# Identifying a crystal with a specified band gap among crystals that contain tin

Among 14 crystals that contain tin, one with a band gap of 3.541 eV within 0.100 eV is sought. Each candidate is calculated separately using G0W0@PBE in VASP. Before the calculations, the structures were relaxed using rVV10.

The mean atomic mass of each candidate is already known and is listed below.

| candidate | structure | mean atomic mass (u) |
|---|---|---|
| TiSnPb2O6 | P4mm | 67.7 |
| SnSe | Pnma | 98.8 |
| SnSeS | P3m1 | 76.6 |
| Ca2TiSnO6 | P4mm | 34.3 |
| Ge3SnSe2S2 | Pm | 69.8 |
| GeSnSeS | Pm | 75.6 |
| GeSnSe2 | Pmn2_1 | 87.3 |
| SnS | Pnma | 75.4 |
| Ge2SnPbSe4 | Pm | 98.4 |
| Sn4TeSeS2 | Pm | 93.2 |
| SnO | Pmn2_1 | 67.4 |
| GeSnTeSe | Pm | 99.5 |
| Sr2TiSnO6 | P4/mmm | 43.8 |
| GeSnSe2 | P2_1/m | 87.3 |

The choice was guided by earlier results for crystals that contain tin, in which a higher mean atomic mass mostly comes with a smaller band gap.

1. The first calculation is for GeSnSe2 (P2_1/m) and gives 0.930 eV.
2. Since the value is too low, the next candidate should have a lower mean atomic mass. Ca2TiSnO6 (34.3 u) is chosen and gives 3.595 eV.

This crystal is therefore the one that was looked for.